Calculations with PBEsol (GPAW 26.7.0) are used to find the biaxial strain in the (110) plane that brings the density of InAlSb2 (P-4m2) to 5.08 g/cm³, within 0.01 g/cm³. Calculations are available only at the following settings: -1, 0, +1 and +2 %.

At -1 %, the initial calculation yields 5.13 g/cm³.

The current value is too high. Since stretching a crystal usually lowers its density, the next run uses +1 % and gives 5.03 g/cm³.

A linear fit to the two most recent results places the target near 0.0 %. At 0 %, the nearest setting available, the result is 5.08 g/cm³.

With this result inside the tolerance, the search concludes after three runs.